### Search for a target formation energy among crystals that contain barium

The question considered is which of 10 crystals that contain barium reaches a formation energy of -2.93 eV/atom, with a tolerance of 0.10 eV/atom. The formation energy is computed candidate by candidate, with MACE-MPA-0 in MACE.

Values of mean nearest-neighbour distance from earlier calculations are available for all candidates and are shown here.

\begin{tabular}{lrr}
\hline
candidate & structure & mean nearest-neighbour distance (Å) \\
\hline
Ba2Sn3O8 & C2/m & 2.17 \\
Ba2ScBiO6 & Fm-3m & 2.29 \\
Ba2ZrTiO6 & Fm-3m & 2.20 \\
BaSrHfSnO6 & P4/mmm & 2.24 \\
Ba2YTaO6 & C2/m & 2.20 \\
Ba2InOsO6 & Fm-3m & 2.20 \\
BaZrAl4Ge4 & P2/m & 2.63 \\
BaCu & CsCl type & 3.43 \\
Ba2YTi3O8 & P4/mmm & 2.15 \\
BaInAuAs2 & P3m1 & 2.82 \\
\hline
\end{tabular}

In earlier results for crystals that contain barium, the formation energy was mostly higher when the mean nearest-neighbour distance was larger. This tendency is used to select among the candidates. BaZrAl4Ge4 is taken first. Its formation energy comes out as -0.25 eV/atom. The value is above the target. Next comes a crystal with a smaller mean nearest-neighbour distance: Ba2YTi3O8, at 2.15 Å. Its result is -3.15 eV/atom. Since the result is below target, BaSrHfSnO6 is chosen for its larger mean nearest-neighbour distance of 2.24 Å. It gives -2.93 eV/atom. After three runs, BaSrHfSnO6 is found to meet the target, with -2.93 eV/atom.